This search looks for the biaxial strain in the (001) plane that gives ZnPt (P4/mmm) a volume per atom of 14.67 Å³, within 0.01 Å³. Each run is a calculation with SevenNet-l3i5 in SevenNet. The calculations could be run only at -0.5, 0, +0.5 and +1 %.

The first run, at −0.5 %, gives 14.62 Å³. A known effect guides the next step: stretching a crystal usually gives it more volume. The value so far is too low. So the search moves to +0.5 %. That run gives 14.72 Å³. Drawing a straight line through the last two results points to about 0.00 %. The closest setting we can use is 0 %. It gives 14.67 Å³. It lies within the tolerance of the target. No further run is needed.